## A wanted electron affinity among films with (110) faces

Which of 14 films with (110) faces has an electron affinity of 1.8 eV, within 0.1 eV? The electron affinity is calculated with PBE in VASP, one candidate at a time. The table below collects the band gap for every candidate, as found in earlier calculations.

```
candidate        crystal structure                    film  band gap (eV)
YSc2In2N5(110)                I4mm                   7.0 Å           0.37
ZnBeSe2(110)                 I-42d                   7.8 Å           2.66
Ge6Sb2N4O3(110)                  –  9 Å, Sb at the surface           0.42
KCl(110)                 CsCl type                   8.1 Å           4.12
GaP(110)               zinc blende                  17.5 Å           1.14
BaSrO2(110)                 P4/mmm                  13.6 Å           1.96
K2BrCl(110)                 P4/mmm                   9.8 Å           4.57
SnSeS(110)                    Imma                   5.4 Å           0.91
Na2BrF(110)                 P4/mmm                   5.6 Å           4.69
LiAgF2(110)                  I-42d                   7.3 Å           2.11
Ga2AsP(110)                 Pmc2_1                   3.4 Å           1.99
SrCO3(110)                    Pnma                   5.6 Å           3.53
GeSn(110)              zinc blende         6.5 Å, H-capped           0.84
Cs2ScInF6(110)               Fm-3m                  13.4 Å           3.68
```

To choose among the candidates, we use what earlier results show for films with (110) faces: a larger band gap mostly comes with a smaller electron affinity.

The search begins with SrCO3(110), whose electron affinity is 2.3 eV. Since the value lies above the target, we take KCl(110), whose band gap is larger at 4.12 eV. Its result is 1.4 eV. A linear estimate through the last two points gives a band gap of about 3.86 eV. The remaining crystal closest to that is Cs2ScInF6(110), at 3.68 eV. It comes out at 1.8 eV. The result is within the tolerance. This is the crystal we were searching for.